At what biaxial strain in the (0001) plane does the density of ZnHg7Te5Se3 (R3m) come to 7.82 g/cm³, to within 0.01 g/cm³? I looked for it with Stillinger-Weber, run in LAMMPS. At the moment the only settings I can compute are 0, +0.75, +1.5 and +2.25 %.

I started at 0 %. That gives 7.89 g/cm³.

The current value is too high. The relevant fact here is that stretching a crystal usually lowers its density. Following it, the next setting is +0.75 %. That run gives 7.82 g/cm³.

That is within the tolerance, so the search stops here.